We seek, among 16 crystals of space group P-4m2, a crystal with a band gap of 2.315 eV. A deviation of 0.200 eV is accepted. Each candidate is calculated separately with PBE0@PBE, using GPAW 26.7.0. The geometries were not relaxed with the same method. They had been relaxed with r2SCAN in advance.

For every candidate, the mean atomic mass is already known. The table lists it.

```json
[
  {"candidate": "Si3SnO8", "mean atomic mass (u)": 27.58},
  {"candidate": "ZrSi3O8", "mean atomic mass (u)": 25.29},
  {"candidate": "YTaO4", "mean atomic mass (u)": 55.64},
  {"candidate": "GaAlP2", "mean atomic mass (u)": 39.66},
  {"candidate": "B2PN", "mean atomic mass (u)": 16.65},
  {"candidate": "Si7Ge", "mean atomic mass (u)": 33.65},
  {"candidate": "Cd2TeSe", "mean atomic mass (u)": 107.85},
  {"candidate": "CdZnS2", "mean atomic mass (u)": 60.48},
  {"candidate": "CdPbSe2", "mean atomic mass (u)": 119.39},
  {"candidate": "ZnPbS2", "mean atomic mass (u)": 84.17},
  {"candidate": "TaAsO4", "mean atomic mass (u)": 53.31},
  {"candidate": "Zn3CdO4", "mean atomic mass (u)": 46.57},
  {"candidate": "Mg3CdO4", "mean atomic mass (u)": 31.17},
  {"candidate": "Zr3HfS8", "mean atomic mass (u)": 59.05},
  {"candidate": "ZnCdSe2", "mean atomic mass (u)": 83.93},
  {"candidate": "Cd2SeS", "mean atomic mass (u)": 83.96}
]
```

Among crystals of space group P-4m2, a higher mean atomic mass mostly goes with a smaller band gap. We use this to guide the search.

The first candidate is Zr3HfS8. Its band gap comes out as 2.576 eV. This is too high. The next candidate should have a higher mean atomic mass. We take ZnCdSe2, with a mean atomic mass of 83.93 u. It gives 2.374 eV. With this result the target is met. The search ends here.